Which of these 13 crystals of space group P3m1 that contain nitrogen has an elastic constant C33 of 439.5 GPa, within 10.0 GPa? I calculated the elastic constant C33 with PET-MAD-S 1.6 in UPET, one candidate at a time.

I collected the formation energy of the candidates from earlier calculations in this table:

| candidate | formation energy (eV/atom) |
|---|---|
| TaAlCN | -0.677 |
| GaIn2SbN2 | -0.116 |
| ZnSiN2 | -0.681 |
| MgGeN2 | -0.545 |
| ZrHfTiN3 | -1.943 |
| Al6SbAs3N2 | -0.429 |
| In6SbAs3N2 | -0.023 |
| ZrCuN2 | -0.774 |
| B3P2N | -0.321 |
| Y3Al2InN6 | -1.259 |
| Ga6SbAs3N2 | -0.109 |
| ScAlIn4As4N2 | -0.374 |
| Ta2Nb5VN8 | -0.949 |

I chose the next candidate using a trend from earlier results for crystals of space group P3m1 that contain nitrogen: where the formation energy is higher, the elastic constant C33 is mostly lower.

First candidate: ZnSiN2, with 407.6 GPa. That is too low, so next is a crystal with a lower formation energy: ZrCuN2, with -0.774 eV/atom. It gives 370.6 GPa. ZrCuN2 broke the rule of thumb, moving away from the target, so formation energy is only a rough guide. The search continued. Since the result is below the target, I picked Ta2Nb5VN8, with a lower formation energy of -0.949 eV/atom. Its result is 442.8 GPa. This crystal fits the target within the tolerance, and I stopped the search after three runs.